**A target volume per atom for GaAlP2 (Cm) and the share of P replaced by Sb that yields it**

The task is to find the share of P replaced by Sb at which GaAlP2 (Cm) has a volume per atom of 27.52 Å³. A deviation of 0.40 Å³ is allowed. Each run uses PBEsol in VASP. The calculations can be done only at 0, 33.3, 50, 83.3 and 100 %.

The first setting tried is 0 %. It yields 20.28 Å³. The first run used the setting at one end of the range, and its result was too low. Only settings on one side of it are left. The next run uses 50 %. It gives 24.29 Å³. A linear estimate from the last two runs points to about 90 %. We take the nearest setting, 83.3 %. The result is 27.36 Å³. The result agrees with 27.52 Å³ within the tolerance. The search ends after three runs.